The mean nearest-neighbour distance of Al6AsP5 (P3m1) should come to 2.363 Å (tolerance 0.001 Å). The pressure is varied, and each setting is calculated with PBEsol in Quantum ESPRESSO. The available settings are 0, 1, 2 and 3 GPa, and no others can be run.

Starting at 0 GPa, the calculation gives 2.373 Å. Current value too high. As pressure usually brings the atoms closer together, 2 GPa is the setting to try now. It gives 2.355 Å. Straight-line estimate: 1.1 GPa. The run at 1 GPa, nearest to it, yields 2.364 Å. Target reached, and the search ends after three runs.

All runs described above are listed below in the order they were made.

| pressure (GPa) | mean nearest-neighbour distance (Å) |
|---|---|
| 0 | 2.373 |
| 2 | 2.355 |
| 1 | 2.364 |